**Finding the biaxial strain in the (111) plane that gives Cs2AgBiBr6 (Fm-3m) the wanted density**

The task here is to find the biaxial strain in the (111) plane at which Cs2AgBiBr6 (Fm-3m) has a density of 5.013 g/cm³, allowing 0.008 g/cm³ either way. The calculations use PBEsol in VASP 6.6.1. For this question, I am limited to 0, +1, +2 and +3 %.

The first run, at 0 %, gives 5.038 g/cm³. My result is too high at this point. Since stretching a crystal usually lowers its density, the next setting should be +1 %. It gives 4.998 g/cm³. I have to stop here without a setting that works. The target, 5.013 g/cm³, falls between the results for 0 % and +1 %, and these are adjacent settings. The nearer result belongs to +1 % (4.998 g/cm³). Linear interpolation gives about +0.6 % for the target.